Which of these 10 crystals of space group P-4m2 has a minimum direct gap of 1.12 eV, to within 0.10 eV? To find out, we calculate the minimum direct gap for one candidate at a time, using TASK in VASP 6.6.1. The crystal structures used here were relaxed beforehand with a different method, r2SCAN. The table below lists the mean atomic mass of each candidate, which is already known:

```
candidate   mean atomic mass (u)
ScIn5N6                     58.6
GaInP2                      61.6
CdGeP2                      61.7
MgGeP2                      39.7
ScAl5N6                     22.0
ScGa5N6                     39.8
AlGa2InAs4                  72.6
ZnGeP2                      50.0
Al3CuP2Se2                  45.5
GaAlN2                      31.2
```

Earlier results for crystals of space group P-4m2 show that those with a higher mean atomic mass mostly have a smaller minimum direct gap. We can use this to guide our choice among the candidates.

To begin, we calculate Al3CuP2Se2 and obtain a minimum direct gap of 1.55 eV. To bring the value down, a crystal with a higher mean atomic mass is needed. ScIn5N6, with a mean atomic mass of 58.6 u, gives 0.95 eV. A linear estimate from the last two results suggests a mean atomic mass of about 54.9 u. Among the crystals still left, ZnGeP2 is nearest, at 50.0 u. Its result is 1.08 eV. This lies close enough to 1.12 eV, so the search ends with this crystal after three runs.